The target is an electron affinity of 3.437 eV, with a tolerance of 0.100 eV, and the candidates are 8 films that contain tin. Their electron affinity is calculated individually with TPSS in VASP 6.6.1. Before these calculations, the structures were relaxed with r2SCAN. From earlier calculations, the band gap of the candidates is as follows.

```
candidate,crystal structure,film,band gap (eV)
GeSnO4(010),Cmmm,13.3 Å,1.248
NaSnP(11-20),P6_3mc,9.8 Å,0.245
Sn3TeSe2(100),Immm,8.7 Å,0.506
Sn3Te2Se(010),C2/m,13.1 Å,0.600
SnPbTeSe(11-20),R3m,8.8 Å,0.945
GeSn2Te2Se(11-20),P3m1,6.4 Å,0.612
SnO2(110),rutile,13.5 Å,1.066
HfSnO4(100),P2_1/m,11.3 Å,2.277
```

For films that contain tin, previous calculations indicate that the electron affinity is mostly larger where the band gap is larger. The candidates are selected on this basis.

1. The search begins with GeSnO4(010). Its electron affinity is 6.196 eV.
2. Since the value is too high, the search moves to a smaller band gap and takes Sn3TeSe2(100) (0.506 eV), which yields 3.842 eV.
3. A straight line through the last two results places the target at a band gap of about 0.378 eV. Of the remaining candidates, NaSnP(11-20) comes nearest (0.245 eV), and it gives 3.472 eV.

The crystal thus meets the target of 3.437 eV, and no further candidate is examined.